**The mean nearest-neighbour distance of NbMnC (Pnc2) as a function of strain along [001] under uniaxial stress**

At which strain along [001] under uniaxial stress does the mean nearest-neighbour distance of NbMnC (Pnc2) reach 2.0423 Å, within 0.0008 Å? I answer this question with calculations using SevenNet-0 in SevenNet. The available data are limited to the settings 0, +1.2, +2.4 and +3.6 %.

At 0 %, the starting point, the result is 2.0308 Å. It is known that stretching a crystal usually moves its atoms apart. With the current value too low, this points me towards +1.2 %, where the result is 2.0374 Å. A linear estimate from the last two results places the target near +2.1 %. I therefore ran at +2.4 %, the closest setting available, which gives 2.0420 Å. This meets the target of 2.0423 Å: at +2.4 %, the value is 2.0420 Å. The search took three runs.